The task is to pick out, from 8 crystals of space group Pnma that contain iodine, a crystal whose formation energy is -2.094 eV/atom within 0.060 eV/atom. Each candidate is calculated in turn with r2SCAN, using VASP.

Here is the mean nearest-neighbour distance of each candidate, as known from earlier calculations:

```
candidate	mean nearest-neighbour distance (Å)
CsPbI3	3.34
CsGeI3	3.12
TlPbI3	3.28
BiSI	2.80
CsBaI3	3.54
CsI3	3.16
BiSeI	2.89
KBaI3	3.45
```

Earlier results for crystals of space group Pnma that contain iodine show that those with a larger mean nearest-neighbour distance mostly have a lower formation energy, so I used that to guide the choice.

First came CsGeI3. Its formation energy came out at -1.058 eV/atom. Since the result is above the target, I moved to a larger mean nearest-neighbour distance and took CsBaI3 (3.54 Å), which gave -2.119 eV/atom. That matches the target of -2.094 eV/atom within the tolerance, so this is the crystal I was looking for. It took two runs to find it.